The aim here is to find the pressure that gives Pd2Si (P-62m) a lattice parameter a of 6.4797 Å, within 0.0030 Å. All runs use rev-vdW-DF2, in CP2K 2026.2. The calculations cover only the settings 0, 2.5, 5 and 7.5 GPa.

A first run is made at 0 GPa. The result is 6.5413 Å. So far the value is too high. It is known that pressure usually shortens the lattice parameters. The search therefore moves to 2.5 GPa, which gives 6.5203 Å.

By a linear estimate from the last two runs, the target lies at about 7.3 GPa. The next run is at 7.5 GPa, the closest setting. It gives 6.4817 Å. With this, the target is reached. Three runs were needed in total.